**Selection of films that contain gallium by surface energy**

Among 11 films that contain gallium, one is sought whose surface energy equals 0.873 J/m², to within 0.060 J/m². Candidates are calculated one after another with PET-OMat-S+D3(BJ), using UPET 0.3.1. The mean nearest-neighbour distances of the candidates are known from previous calculations and are given below.

| candidate | crystal structure | film | mean nearest-neighbour distance (Å) |
|---|---|---|---|
| GaIn2P3(100) | I-4m2 | 8.1 Å | 2.4518 |
| Al2GaAs3(010) | Imm2 | 12.1 Å | 2.4441 |
| Ga3Fe(100) | P4_2/mnm | 9.3 Å | 2.4027 |
| Al2GaSbAs2(11-20) | P3m1 | 8.3 Å | 2.4859 |
| GaInBiAs(11-20) | R3m | 8.9 Å | 2.5851 |
| Al2Ga2InP5(11-20) | R3m | 5.9 Å | 2.3611 |
| Ga2In3P5(100) | C2 | 4.5 Å | 2.3928 |
| AlGaS3(001) | C2/m | 13.8 Å | 2.2671 |
| Ti2GaPt2Sb(110) | I-42d | 10.7 Å | 2.5530 |
| Al2Ga2InSb5(11-20) | R3m | 6.6 Å | 2.6856 |
| CsGaS2(001) | C2/c | 11.0 Å | 2.5620 |

In films that contain gallium, a larger mean nearest-neighbour distance has usually been associated with a lower surface energy. This observation, limited to films that contain gallium, guides the order in which candidates are examined.

Starting with Al2GaAs3(010), the calculated surface energy amounts to 0.976 J/m². Since the value exceeds the target, the search turns to a crystal with a larger mean nearest-neighbour distance, namely GaIn2P3(100) (2.4518 Å). The result is 0.843 J/m². This crystal thus satisfies the condition of the search, which ends here.